Screening crystals that contain palladium by maximum zone-centre phonon frequency without LO shift: a guide for beginners

This search asks which of 9 crystals that contain palladium reaches a maximum zone-centre phonon frequency without LO shift of 221.77 cm⁻¹, with a tolerance of 6.00 cm⁻¹. The calculations use r2SCAN+rVV10 in VASP and treat the candidates one by one.

Earlier calculations have already provided the mean nearest-neighbour distance for every candidate, as shown in the table below.

| candidate | structure | mean nearest-neighbour distance (Å) |
|---|---|---|
| PdP2 | I4/mmm | 2.4599 |
| PdBi2 | I4/mmm | 2.9649 |
| InCuAgPd | F-43m | 2.7418 |
| MgPd | CsCl type | 2.7230 |
| ScPdSb | half-Heusler | 2.7409 |
| Li2AlPd | F-43m | 2.6211 |
| PdCl2 | C2/m | 2.3152 |
| FePd | CsCl type | 2.6242 |
| PdTe2 | CdI2 type | 2.7151 |

We can let earlier results guide the search. Among crystals that contain palladium, those with a larger mean nearest-neighbour distance have mostly shown a lower maximum zone-centre phonon frequency without LO shift.

1. To get started, we calculate Li2AlPd and obtain 443.74 cm⁻¹.
2. This is too high, so we next try a crystal with a larger mean nearest-neighbour distance: PdBi2, whose mean nearest-neighbour distance is 2.9649 Å. It gives 99.22 cm⁻¹.
3. Since the result is too low, the next candidate should have a smaller mean nearest-neighbour distance. ScPdSb, at 2.7409 Å, gives 217.88 cm⁻¹.

So this is the crystal we were looking for, with a result close enough to 221.77 cm⁻¹. The search took three runs.